Among 12 crystals that contain indium, the goal is a band gap of 0.399 eV, within 0.060 eV. Candidates are calculated individually with PBE using Quantum ESPRESSO.

For each candidate we already have the formation energy from earlier calculations:

```
candidate      structure  formation energy (eV/atom)
Al2InP3             Imm2                      −0.499
In3SbAsP            P3m1                      −0.162
YSc6InN8            Pmm2                      −1.580
AlGa3In3Sb7          R3m                      −0.128
In3Ag3Sb2           Pmm2                       0.058
ScIn3O6              R-3                      −2.037
Al2Ga2InAs2P3         Cm                      −0.424
In3Au5Se4           C2/m                      −0.069
AgInTe2            P-4m2                      −0.273
YInN2               C2/m                      −0.688
InHgAsS3              Cc                      −0.145
Y2Sc4InN7            R3m                      −1.502
```

For crystals that contain indium, earlier results show that those with a higher formation energy mostly have a smaller band gap. That helps decide which candidate to try next. Starting with AgInTe2, the calculated band gap is 0.000 eV. Too low, so the next choice is YInN2, whose formation energy is lower at −0.688 eV/atom. The result is 0.413 eV. This crystal matches the target within tolerance, which ends the search.